We want the isotropic strain at which the band gap of Cu2ZnSnS4 (I-4) comes to 0.27 eV, give or take 0.01 eV, and we are finding it with LDA in the unnamed code. The available settings are -3, -2.25, -1.5, -0.75 and 0 %, and nothing in between can be run.

At 0 %, the starting point, the result is 0.14 eV. A value that is too low from the very end of the range narrows things down to one side. Our next run therefore used -0.75 %, and it returned 0.20 eV. A straight line through the last two runs reaches the target at about -1.62 %. The nearest setting we can use is -1.5 %, which gives 0.27 eV. This is close enough to the target of 0.27 eV, and we stop after three runs.